This section searches 13 crystals that contain silicon for one with an elastic constant C13 of 92.81 GPa, within 5.00 GPa, calculating one candidate at a time with SevenNet-l3i5+D3(BJ) in SevenNet.

For each candidate, earlier calculations provide the mean nearest-neighbour distance:

| candidate | mean nearest-neighbour distance (Å) |
|---|---|
| HfZn4SiO8 (I-4) | 1.8420 |
| LuNbSi2O8 (I-4m2) | 1.7177 |
| SiSbTe3 (R-3) | 2.5991 |
| HfSi5N8 (R-3m) | 1.8345 |
| HfSi2SnO8 (I-4m2) | 1.7147 |
| Zn2SiSnO6 (R3) | 1.8830 |
| HfSiC2 (R3m) | 1.9731 |
| Zn4SiSnO8 (I-4) | 1.8468 |
| SiGeSn2O8 (I-4m2) | 1.7670 |
| Na2La2Si3O10 (I4/mmm) | 1.8904 |
| SiGeSn2O8 (I-4) | 1.7933 |
| Zn4SiGeO8 (I-4) | 1.7852 |
| HfZn2SiO6 (R3) | 1.8718 |

For crystals that contain silicon, earlier results point to a trend: a larger mean nearest-neighbour distance mostly comes with a lower elastic constant C13. The choice of candidates follows it.

The first candidate is HfSi5N8, with an elastic constant C13 of 166.41 GPa. The next candidate, HfSiC2, has a larger mean nearest-neighbour distance (1.9731 Å), as the last result was too high. It gives 90.04 GPa. The target of 92.81 GPa is met within the tolerance by this crystal, and no further candidates are needed.